Search among crystals that contain palladium by density

Calculations with SevenNet-0 in SevenNet are made, candidate by candidate, to find which of 15 crystals that contain palladium reaches a density of 4.566 g/cm³ within 0.400 g/cm³.

The mean atomic mass is already known for each candidate and is listed below.

| candidate | mean atomic mass (u) |
|---|---|
| PdPt5SiGe2 (Amm2) | 139 |
| MnCo2Pd5 (Cmmm) | 88 |
| PdSe2 (Pa-3) | 88 |
| In4Co6AgPd (Pmm2) | 86 |
| NiCuPdSb (Pmmm) | 88 |
| TaPd (P4/nmm) | 144 |
| PdIrRu2Si2 (P-6m2) | 93 |
| PdPt3Si4 (P-1) | 100 |
| Zr9Pd11 (I4/m) | 100 |
| In4CoNi5AgPd (Pmm2) | 85 |
| Cu2AgPd (P4/mmm) | 85 |
| Sr2ZnPdO4 (P4/mmm) | 51 |
| Y2PdPtBi2 (R3m) | 150 |
| Na2PdH2 (I4/mmm) | 31 |
| TiPdRu2Si2 (P-6m2) | 69 |

Among crystals that contain palladium, a higher mean atomic mass has mostly gone with a higher density in earlier results. The choice of candidate is guided by this.

The first candidate is Y2PdPtBi2, with a calculated density of 9.701 g/cm³. With the result too high, PdIrRu2Si2 is calculated next, as its mean atomic mass of 93 u is lower. The value obtained is 11.230 g/cm³. For PdIrRu2Si2, the result departs from the target, against the expected tendency. This shows that more than the mean atomic mass is involved. The search proceeds. As the last value lies above the target, Na2PdH2, with a lower mean atomic mass of 31 u, follows. It yields 3.506 g/cm³. By linear estimate, the target corresponds to a mean atomic mass of about 40 u. The next candidate is therefore Sr2ZnPdO4, whose mean atomic mass is 51 u. It gives 4.777 g/cm³. This result is close enough to 4.566 g/cm³, and the crystal is taken as the one sought. In total, four runs were made.